Question: which of the 12 crystals of three elements reaches a net spin moment per atom of 0.84 μB, within 0.04 μB? It is answered by calculating one candidate at a time with r2SCAN in the unnamed plane-wave code. All structures come from an earlier relaxation with PBEsol, a different method. Given data: the density of states near the Fermi level of every candidate, taken from earlier calculations.

| candidate | DOS within 0.2 eV of the Fermi level (states/eV per atom) |
|---|---|
| NbVO4 (I-4m2) | 0.290 |
| NbMnGe2 (P2_1) | 0.517 |
| ScMnCo (Imma) | 0.797 |
| TiTaO4 (P-4m2) | 0.391 |
| Co6SiGe2 (P-6) | 0.767 |
| MnNi2Sn (Heusler) | 0.508 |
| MnCoNi6 (R-3m) | 1.073 |
| Sr3Fe2O5 (Immm) | 0.248 |
| HfMnGe (P-62m) | 0.334 |
| Co3Ni4Cu3 (P3m1) | 0.735 |
| Ti3CrN4 (C2/m) | 0.433 |
| Al2CoIr (P4/mmm) | 0.201 |

Guide for the choice: in earlier results for crystals of three elements, the net spin moment per atom is mostly larger where the density of states near the Fermi level is higher.

The first candidate is Co3Ni4Cu3, with a net spin moment per atom of 0.79 μB. Too low. Next is Co6SiGe2, chosen for its higher density of states near the Fermi level of 0.767 states/eV per atom, and it gives 0.79 μB. The result lies below the target, so ScMnCo, whose density of states near the Fermi level is higher at 0.797 states/eV per atom, is tried. It gives 0.82 μB. Here the crystal meets the target of 0.84 μB, and no further candidates need checking.